For GaAgTeSe (Cc), the biaxial strain in the (001) plane was sought at which the mean nearest-neighbour distance equalled 2.5377 Å to within 0.0010 Å. The runs used PBEsol in VASP. Only the settings -2.4, -1.2, 0, +1.2 and +2.4 % were available for the runs.

A first calculation was made at +1.2 %. The result was 2.5328 Å. At this point the result was too low. It is known that stretching a crystal usually moves its atoms apart. The search therefore moved to +2.4 %, which gave 2.5384 Å.

The tolerance was met at this point, and the search ended. An interpolation between the runs placed the exact value of 2.5377 Å at about +2.25 %.